Screening crystals of the WC type for a chosen elastic constant C44

The task: find which of 11 crystals of the WC type reaches an elastic constant C44 of 92.34 GPa, within 10.00 GPa, calculating one candidate at a time with PBEsol in VASP 6.6.1.

Known values of mean nearest-neighbour distance from earlier calculations:

| candidate | mean nearest-neighbour distance (Å) |
|---|---|
| AlAg | 2.7625 |
| MoC | 2.1819 |
| TaAs | 2.6056 |
| VN | 2.0427 |
| CoPt | 2.6099 |
| AlNi | 2.4602 |
| ZrS | 2.6119 |
| HfS | 2.5787 |
| FePd | 2.6349 |
| PbTe | 3.2491 |
| TiS | 2.4490 |

The choice is guided by earlier results for crystals of the WC type: where the mean nearest-neighbour distance is larger, values of elastic constant C44 are mostly lower.

The first result, for VN, is 296.74 GPa. This is more than the target, which points toward a larger mean nearest-neighbour distance. AlAg, with 2.7625 Å, gives 34.07 GPa. A linear estimate from the last two results points to a mean nearest-neighbour distance of about 2.6028 Å. The nearest remaining candidate is TaAs, at 2.6056 Å, which gives 195.29 GPa. A straight line through the last two results puts the target at a mean nearest-neighbour distance of about 2.7058 Å. Of the crystals left, FePd comes nearest (2.6349 Å), and it gives 62.59 GPa. That is too low, so a crystal with a smaller mean nearest-neighbour distance comes next: CoPt, with 2.6099 Å. It gives 89.13 GPa. That meets the target of 92.34 GPa, and the search stops after five runs.